### Searching crystals that contain selenium for a wanted transverse speed of sound

The question here is which of 15 crystals that contain selenium reaches a transverse speed of sound of 1.59 km/s, give or take 0.05 km/s. We calculated the transverse speed of sound one candidate at a time, using PBE in VASP 6.6.1. The known mean atomic mass values of the candidates are these:

| candidate | structure | mean atomic mass (u) |
|---|---|---|
| Zn2Cd2SeS3 | P3m1 | 66.34 |
| Mg2ZnCdSe4 | P-42m | 67.79 |
| Cd3TeSeS | Cm | 95.98 |
| Ba2Se3S | P1 | 90.61 |
| Mg3CdTe2Se2 | Cmm2 | 74.81 |
| ScSe | rock salt | 61.96 |
| MgPb2Se2S | P-3m1 | 104.78 |
| MgHgTeSe | R3m | 107.87 |
| Sn4PbSe5 | I4/mmm | 107.69 |
| Zn4TeSe3 | P-43m | 78.25 |
| HfSe2 | I-42d | 112.14 |
| Mg4Se3S | Pm-3m | 45.77 |
| SiSe2 | I-42d | 62.01 |
| CdPb2Se3 | P-3m1 | 127.29 |
| Pb2TeSe | R-3m | 155.24 |

Among crystals that contain selenium, earlier results show that a lower transverse speed of sound is mostly found where the mean atomic mass is higher. This guided our choice.

First we calculated Ba2Se3S: 1.66 km/s.

This is higher than we want, so we went to Cd3TeSeS, whose mean atomic mass of 95.98 u is higher. We get 1.69 km/s.

The result for Cd3TeSeS is further from the target than before, which the rule of thumb did not predict. The mean atomic mass is only part of the story, and the search goes on. As the result is too high, MgPb2Se2S is taken next, its mean atomic mass of 104.78 u being higher. The calculation gives 2.03 km/s.

For MgPb2Se2S, the result moved away from the target, against the rule of thumb, so the mean atomic mass is not all that counts. We carried on with the search. To lower the result, the next crystal has a higher mean atomic mass: CdPb2Se3, at 127.29 u. Its calculation gives 1.62 km/s.

So this is the crystal we were looking for.